A search for a wanted bulk modulus among crystals of three elements

This search covers 11 crystals of three elements. The target bulk modulus is 35.47 GPa, with a tolerance of 3.00 GPa. One candidate at a time is calculated with MACE-MPA-0, using MACE.

The volume per atom of every candidate is known from earlier calculations. It is shown below.

```
candidate  structure  volume per atom (Å³)
PdPtGe2       P2_1/c                 16.64
FeNi2Pd       P4/mmm                 12.48
Al4CoIr         Cmmm                 15.99
NiRuSi2       Pmn2_1                 13.06
Ga4SnO8         C2/m                 12.03
YSc5N6          C2/m                 12.12
In2Cu2O5    P6_3/mmc                 13.16
TiCo2Sn      Heusler                 13.88
Co2AgIr         Pmm2                 13.89
Cu5AuI6         P3m1                 29.15
TiNbN2        P4/mmm                 10.28
```

Earlier results for crystals of three elements show a pattern. Those with a larger volume per atom mostly have a lower bulk modulus. This guides our choice among them. We start with TiNbN2. The calculation gives 279.60 GPa. This result is too high. A crystal with a larger volume per atom is tried next. That is Cu5AuI6, with a volume per atom of 29.15 Å³. It gives 37.55 GPa. This is within the tolerance of the target. This crystal is the one we were looking for.